Among 12 crystals of space group P-6m2, a crystal with a Young's modulus of 151 GPa, within 6 GPa, is sought. Each Young's modulus comes from a PET-OMat-S calculation in UPET, done one candidate after another.

Each candidate's mean nearest-neighbour distance, known from earlier calculations, is given in the following table.

```
candidate,mean nearest-neighbour distance (Å)
TaSbS2,2.56
Co5Ni2SiGe3,2.33
LaAlGa,2.81
Cr3In2Fe3,2.47
NbCo4W,2.47
RbCd6Au4,2.92
AlMoC2,2.02
CaYMg4,3.19
Zr5C2N3,2.34
InCu2Ag3,2.76
CdNi2Pb,2.65
Mn2CoCuGeSn,2.48
```

Guiding the choice here is a trend from earlier results for crystals of space group P-6m2, in which a larger mean nearest-neighbour distance mostly comes with a lower Young's modulus. For the first candidate, TaSbS2, the result is 72 GPa. Co5Ni2SiGe3 follows, as its mean nearest-neighbour distance of 2.33 Å is smaller and the last result was too low. The result is 155 GPa. Here the result falls within the tolerance, identifying this crystal as the one looked for.